This part of the data set asks at which thickness of a film with (100) faces the electron affinity of SiO2 (rutile) reaches 3.764 eV, within 0.010 eV. The answer comes from calculations with HSE06@PBE in GPAW. The crystal structures had been relaxed with PBE before these calculations were made. Calculations exist at 4.2, 6.4, 8.5 and 10.6 Å. Settings in between were not run.

At 6.4 Å, the first calculation gives 3.625 eV.

That is too low, but one result alone does not tell which way to move. So the next run is at 4.2 Å, which gives 3.759 eV.

That lies close enough to the target of 3.764 eV, so no further runs are needed.